**Finding a crystal with a set band gap among crystals of 5 elements**

Among 15 crystals of 5 elements, I am looking for one with a band gap of 2.981 eV, within 0.100 eV. I calculate the band gap one candidate at a time with LDA in GPAW. The table below gives the mean nearest-neighbour distance of each candidate, as known from earlier calculations.

| candidate | mean nearest-neighbour distance (Å) |
|---|---|
| MgZnGaAgS4 (I-4) | 2.3234 |
| Cd2Hg3PbSe3S3 (P31m) | 2.5541 |
| LaTaSiGeO8 (I-4m2) | 1.7871 |
| TaWMoAsP2 (Cm) | 2.4650 |
| CaLaTiAlO6 (F-43m) | 2.0269 |
| Zn8Cd2Te5Se4S (Pm) | 2.4539 |
| MgSc2ZnAl2O8 (Imm2) | 1.9408 |
| CoPtRuMoSi8 (P2/m) | 2.3512 |
| TaReWAsP2 (Cm) | 2.4496 |
| LaTiAlGeO6 (F-43m) | 2.0259 |
| Li6Zn2Pt6GeSn (Fmm2) | 2.5771 |
| SrTiSnPbO6 (I-4) | 2.0781 |
| AlGa2InSb2As2 (Cm) | 2.5081 |
| Sn2Pb2Te2SeS (P4/mmm) | 3.0158 |
| YNbSiGeS8 (I-4m2) | 2.2413 |

For crystals of 5 elements, the band gap is mostly smaller where the mean nearest-neighbour distance is larger, according to earlier results. This guided my choice.

1. First I calculated AlGa2InSb2As2, and the band gap is 0.172 eV.
2. Since the result is too low, I moved to MgSc2ZnAl2O8, whose mean nearest-neighbour distance is smaller at 1.9408 Å. The result is 3.968 eV.
3. A straight line through the last two results puts the target at a mean nearest-neighbour distance of about 2.0883 Å. Of the remaining candidates, SrTiSnPbO6 comes nearest (2.0781 Å), and it gives 2.853 eV.
4. From a linear estimate over the last two runs, the mean nearest-neighbour distance should be about 2.0623 Å. The closest remaining candidate is CaLaTiAlO6 at 2.0269 Å, which gives 2.928 eV.

This meets the target: CaLaTiAlO6 gives 2.928 eV, after four runs in total.